The aim here is to find at which biaxial strain in the (001) plane the volume per atom of LiC (Immm) comes to 10.78 Å³, within 0.02 Å³. I answer this with LDA calculations in GPAW 26.7.0. Calculations can be carried out only at the following settings: -0.8, 0, +0.8 and +1.6 %.

I began at 0 % and obtained 10.92 Å³.

The value obtained so far was too high. Since stretching a crystal usually gives it more volume, I chose -0.8 % as the next setting, which gave 10.79 Å³.

The result agrees with the target within the tolerance, and the search was complete after two runs.